Finding the strain along [11-20] under uniaxial stress that gives CdHgS2 (R3m) a chosen volume per atom

This section describes a search: at which strain along [11-20] under uniaxial stress does the volume per atom of CdHgS2 (R3m) come to 26.481 Å³, within 0.006 Å³? The calculations were done with PBE, using the unnamed code. Keep in mind that calculations can be run only at -0.5, 0, +0.5 and +1 %, so the answer has to be one of these settings.

At +1 %, the first calculation gives 26.520 Å³.

The result so far is too high, and stretching a crystal usually gives it more volume. On that basis the search continues with 0 %, which returns 26.444 Å³.

From the last two runs, a linear estimate gives about +0.49 %. At +0.5 %, the nearest available setting, the result is 26.483 Å³.

The result lies within the tolerance, which completes the search after three runs.

For reference, every run is collected in the following table in the order it was carried out.

```
strain (%)  volume per atom (Å³)
1                         26.520
0                         26.444
0.5                       26.483
```